The aim is the pressure at which Ti4IrW3Si8 (Pm) has a lattice parameter a of 5.972 Å, to within 0.007 Å. Calculations use PET-OMAD-S in UPET. The choice is limited to 0, 4, 8 and 12 GPa, since calculations are possible at these settings and at no others.

The first run, at 12 GPa, gives 5.932 Å. It is known that pressure usually shortens the lattice parameters. Because the current value is too low, the next run used 8 GPa and obtained 5.976 Å. That result is within the tolerance, and the search stops after two runs. Between the runs, interpolation puts exactly 5.972 Å at about 8.36 GPa.